Target: a shear modulus of 60.03 GPa, within 2.00 GPa. Candidates: 10 crystals that contain oxygen. Method: MACE-MPA-0 in MACE 0.3.16, one candidate per run. Earlier calculations provide the following values of formation energy.

| candidate | structure | formation energy (eV/atom) |
|---|---|---|
| Zn4SiGeO8 | I-4 | -1.936 |
| Ba2Ti2S5O | I4/mmm | -1.889 |
| Cd5CuO6 | P31m | -1.015 |
| NaSn2BiO6 | C2/m | -1.573 |
| LuYAl2O6 | P-3m1 | -3.428 |
| ScNb2InO8 | P2 | -2.760 |
| TaNbAl2O8 | I-4m2 | -2.908 |
| Na2NbBiO6 | R-3 | -1.896 |
| CaZnCd2O4 | P3m1 | -1.671 |
| Ca4AsPO | P4/mmm | -1.731 |

In earlier results for crystals that contain oxygen, a lower shear modulus mostly comes with a higher formation energy. Candidates are chosen with this in mind.

We start with CaZnCd2O4. It gives 20.28 GPa.

Since this is too low, a crystal with a lower formation energy is taken next: TaNbAl2O8, with a formation energy of -2.908 eV/atom, which gives 65.10 GPa.

Linear estimate: a formation energy of about -2.768 eV/atom. Nearest remaining candidate: ScNb2InO8, at -2.760 eV/atom. Result: 58.92 GPa.

This crystal is the one sought, and the search stops.